Calculations with PET-MAD-S 1.6 in UPET were made, one candidate at a time, to find which of 11 crystals of three elements reached a Debye temperature of 218.70 K, within 10.00 K. The mean atomic mass of each candidate was already known and is listed in the following table.

```
candidate,structure,mean atomic mass (u)
TlCuTe2,I-42d,131
LiSbS3,R3c,45
BeInAs,P6_3/mmc,66
Al2BiAs,P3m1,84
V2Cd2O7,C2/m,40
Mg10Al3Cd,Cm,31
TaWGe,P3m1,146
In5Sb3P2,R3m,100
SnNF,half-Heusler,51
In8CuAu,C222,118
Zr2SnN4,Imma,51
```

For crystals of three elements, a higher mean atomic mass had mostly coincided with a lower Debye temperature in earlier results, so candidates were selected with this in mind.

For the first candidate, LiSbS3, the calculation gave a Debye temperature of 329.74 K.

The result was too high. A candidate with a higher mean atomic mass was therefore chosen, Al2BiAs at 84 u, and it gave 263.76 K.

Based on a linear estimate from the last two results, the target corresponded to a mean atomic mass of about 111 u. Next came In8CuAu, the nearest remaining candidate (118 u), which gave 128.27 K.

A linear estimate from the last two results put the target near a mean atomic mass of 95 u. The closest remaining candidate was In5Sb3P2 (100 u), which gave 215.75 K.

This crystal therefore matched the target of 218.70 K, and the search was complete after four runs.